The task is to find which of 9 films that contain sodium has an ionisation energy of 2.61 eV, within 0.05 eV. For this, the ionisation energy of one candidate after another is calculated with PBE+D3(BJ), using VASP. For the relaxation of the crystal structures, which was done before these calculations, PBE had been used. Earlier calculations have provided the band gap of all candidates. They are collected in the following table.

```
candidate        crystal structure    film  band gap (eV)
Na3P(0001)                P6_3/mmc   4.4 Å            0.4
CsNa2BO3(100)                 Pmmn  14.7 Å            2.0
K4NaCl5(100)                  C2/m  19.1 Å            3.7
Na2ClF(110)                 P4/mmm  13.3 Å            5.0
NaGaSe2(101)                I4/mcm   9.9 Å            1.9
Na2HgO2(110)                I4/mmm   9.8 Å            1.9
NaBiSeS(100)                Pmn2_1   8.4 Å            0.6
Na2LiGaAs2(110)               Cmce  13.9 Å            0.7
NaAgO(110)            half-Heusler   4.0 Å            0.7
```

The choice of candidates can be guided by earlier results for films that contain sodium. In those, the ionisation energy was mostly higher when the band gap was larger.

The calculation is first made for Na2ClF(110), giving 6.69 eV. A smaller band gap should bring the value down, so Na3P(0001) is chosen, with 0.4 eV. Its result is 2.60 eV. With this crystal the target is reached, so no further candidates need to be calculated.